## Maximum atomic spin moment across crystals that contain silicon and the search for a target value

The task is to pick out, from 8 crystals that contain silicon, a crystal whose maximum atomic spin moment is 2.958 μB within 0.090 μB. Each candidate is calculated in turn with PBEsol+SOC, using VASP 6.6.1. These values were computed on structures that had already been relaxed with PBEsol. From earlier calculations, the density of states near the Fermi level of each candidate is already known. Here they are:

| candidate | DOS within 0.2 eV of the Fermi level (states/eV per atom) |
|---|---|
| MnNiSi (P6_3/mmc) | 0.60 |
| CeSi (Pnma) | 3.40 |
| Fe2Si (P-3m1) | 0.59 |
| FeCo3Si2 (C2/m) | 0.91 |
| Co2ReSi (Heusler) | 1.67 |
| MnCo2Si (Heusler) | 0.30 |
| Fe2Ni2Pd5Si (P4/mmm) | 1.07 |
| Mn3Si (Pm-3n) | 1.40 |

Among crystals that contain silicon, a higher density of states near the Fermi level has mostly gone with a smaller maximum atomic spin moment in earlier results. That helped decide which candidate to try.

Starting with CeSi, the result was 0.381 μB. The value is too low, so the next choice was Fe2Ni2Pd5Si, whose density of states near the Fermi level is lower at 1.07 states/eV per atom. It came out at 2.926 μB. That matches the target of 2.958 μB within the tolerance, so this is the crystal I was looking for. It took two runs to find it.